Among 13 crystals of space group P3m1, which has an effective hole mass of 0.39 mₑ, within 0.03 mₑ? We calculate the effective hole mass for one candidate after another with PBEsol in VASP. The band gap of each candidate is known from earlier calculations and is listed below.

```
candidate	band gap (eV)
GaAl3As4	1.049
CdPb2Te2Se	0.772
MgCdO2	0.754
Sc2InN3	1.676
YGa2N3	1.307
Cd5HgS6	0.609
ZnBeHgTe3	0.502
Al4GaB7N12	2.732
Mg4TiSiO8	4.522
HgPbTe2	0.301
Mg3CdSeS3	2.062
CdPbTeS	0.619
Si2SnC3	0.629
```

In earlier results for crystals of space group P3m1, crystals with a larger band gap mostly have a larger effective hole mass. This rule, which applies to crystals of space group P3m1, directs the search.

A first calculation, for Cd5HgS6, yields an effective hole mass of 0.27 mₑ.

The result falls short of the target. We therefore choose CdPb2Te2Se, whose band gap is larger (0.772 eV), and obtain 0.51 mₑ.

The value exceeds the target, so the choice moves to a smaller band gap. CdPbTeS (0.619 eV) gives 0.39 mₑ.

The search therefore ends with this crystal.